### Search over pressure for a set mean nearest-neighbour distance in MnNi (CsCl type)

We want the pressure that brings the mean nearest-neighbour distance of MnNi (CsCl type) to 2.49 Å, give or take 0.01 Å. Calculations with PBEsol, run in VASP, are used to find it. For reference, the available settings are 0, 5, 10, 15 and 20 GPa, and no others.

A first calculation at 15 GPa comes out at 2.43 Å.

Because pressure usually brings the atoms closer together, and the current value is too low, 5 GPa is the setting to try next. It gives 2.46 Å.

Drawing a straight line through the last two points puts the target near -5.0 GPa. We run the nearest available setting, 0 GPa, and get 2.49 Å.

Inside the tolerance, so no further runs are needed. Three runs in all.

Summary of the runs, in chronological order:

| pressure (GPa) | mean nearest-neighbour distance (Å) |
|---|---|
| 15 | 2.43 |
| 5 | 2.46 |
| 0 | 2.49 |